### Search for the pressure at which Mg (hcp) reaches a given lattice parameter c

For Mg (hcp), the pressure is varied until the lattice parameter c comes to 5.02 Å within 0.01 Å. Runs use SIESTA with LDA. Runs are possible only at 0, 0.5, 1 and 2 GPa.

The search starts at 0 GPa with a result of 5.10 Å. The value is too high, and pressure usually shortens the lattice parameters. The next setting is therefore 1 GPa, with a result of 5.07 Å. The last step moved toward the target without reaching it. At 2 GPa, further on, the result is 5.03 Å. This is within the tolerance, so the search ends.